**Finding the biaxial strain in the (0001) plane that gives ZrTa6C7 (R-3m) a chosen mean nearest-neighbour distance**

The question is at which biaxial strain in the (0001) plane the mean nearest-neighbour distance of ZrTa6C7 (R-3m) reaches 2.2457 Å, within 0.0010 Å. We answer it with PET-OMat-S calculations in UPET. For this question, only the settings -1.5, -0.75, 0, +0.75 and +1.5 % are open to us in the runs.

At 0 %, the first calculation gives 2.2428 Å. Known from physics: stretching a crystal usually moves its atoms apart. With the current value too low, the search moves to +1.5 % and obtains 2.2574 Å. The target lies between the results at 0 % and +1.5 %, so we try +0.75 %, which lies between them. It gives 2.2499 Å. The search ends without a match. The settings 0 % and +0.75 % are neighbours, and the target of 2.2457 Å lies between their results, but neither result is within the tolerance. The closer of the two is 0 %, with 2.2428 Å. A straight line between the two results reaches the target at about +0.31 %.